# Matching a target maximum atomic spin moment within crystals that contain niobium

I want to find which of 12 crystals that contain niobium has a maximum atomic spin moment of 2.63 μB, within 0.09 μB. I calculate the maximum atomic spin moment one candidate at a time with PBE in SIESTA 5.4.2. Below is the density of states near the Fermi level of each candidate, taken from earlier calculations.

| candidate | structure | DOS within 0.2 eV of the Fermi level (states/eV per atom) |
|---|---|---|
| NbMnP2 | P-3m1 | 0.57 |
| NbVO4 | Cmmm | 0.58 |
| NaNbCrS4 | P2/m | 0.27 |
| TiNb4C2N3 | P-6m2 | 0.53 |
| TiNbO4 | P-4m2 | 0.65 |
| Nb3Mn3Al2 | R3m | 0.74 |
| NbRuO4 | I-4m2 | 0.60 |
| NbCrN2 | P3m1 | 0.52 |
| NbFePb2O6 | P4/mmm | 0.23 |
| Nb2FeCoS2 | Pm | 0.84 |
| TiNbCo4 | F-43m | 1.44 |
| NbCrN2 | P4/mmm | 0.49 |

Among crystals that contain niobium, a higher density of states near the Fermi level has mostly gone with a smaller maximum atomic spin moment in earlier results, so I let that guide which candidate to try.

1. My first calculation is for NbVO4. The result is 1.58 μB.
2. The value falls short, so the next candidate is NbFePb2O6, with the lower density of states near the Fermi level of 0.23 states/eV per atom. I get 3.62 μB.
3. Going by a straight line through the last two results, the target lies near a density of states near the Fermi level of 0.40 states/eV per atom. The closest remaining candidate is NbCrN2 (P4/mmm), at 0.49 states/eV per atom, which gives 2.71 μB.

NbCrN2 (P4/mmm) meets the target with 2.71 μB, after three runs.